Problem: which of 15 sulfur-doped crystals has a substitution energy of 1.139 eV, within 0.200 eV? The substitution energy is calculated with r2SCAN in the unnamed code, one candidate at a time. Given data: the change in volume per atom of every candidate, taken from earlier calculations.

| candidate | crystal structure | defect | change in volume (%) |
|---|---|---|---|
| Ti3Se4 | P6_3/m | S-doped, cell of 28 atoms | -0.7 |
| Zr3CN | R3c | S-doped, cell of 30 atoms | 2.2 |
| ThSeO | P4/nmm | S-doped, cell of 24 atoms | -0.8 |
| TiN | I4/mmm | S-doped, +0.75% biaxial strain in the (001) plane, cell of 32 atoms | 1.8 |
| Hf5Te4 | I4/m | S-doped, cell of 27 atoms | -1.6 |
| SiC | R3m | S-doped, cell of 70 atoms | 1.5 |
| LiNbO3 | R-3 | S-doped, cell of 40 atoms | 3.9 |
| Sr3Al2O6 | I4/mmm | S-doped, cell of 44 atoms | 3.8 |
| CaV2O5 | Pmmn | S-doped, cell of 32 atoms | 3.4 |
| PdTe2 | CdI2 type | S-doped, cell of 54 atoms | -0.6 |
| LiLa2FeO6 | R-3 | S-doped, cell of 40 atoms | 4.0 |
| Pd3P | Pnma | S-doped, cell of 32 atoms | 0.5 |
| In3Sb2P | P3m1 | S-doped, cell of 24 atoms | -1.3 |
| Zr5Sn2C3 | R-3m | S-doped, cell of 30 atoms | 1.9 |
| Si3Ge3N8 | P-6 | S-doped, cell of 42 atoms | 3.1 |

To choose the next candidate, use the trend seen earlier for sulfur-doped crystals: those with a larger change in volume per atom mostly have a higher substitution energy.

First comes S-doped CaV2O5. Its substitution energy is 3.196 eV. Since the value is too high, the search moves to a smaller change in volume per atom. The choice is S-doped SiC (1.5 %), which gives 4.237 eV. With S-doped SiC, the result moved away from the target, which the rule of thumb did not predict. Change in volume per atom is not everything, and the search continues. Since the value is too high, the search moves to a smaller change in volume per atom. The choice is S-doped In3Sb2P (-1.3 %), which gives -0.337 eV. By a linear estimate from the last two results, the target lies at a change in volume per atom near -0.4 %. Closest among the rest is S-doped PdTe2, at -0.6 %, which gives 0.326 eV. Drawing a straight line through the last two results gives a change in volume per atom of about 0.3 % for the target. Next, then, is S-doped Pd3P (0.5 %), with 1.261 eV. Since this result meets the target within the tolerance, this crystal is the answer.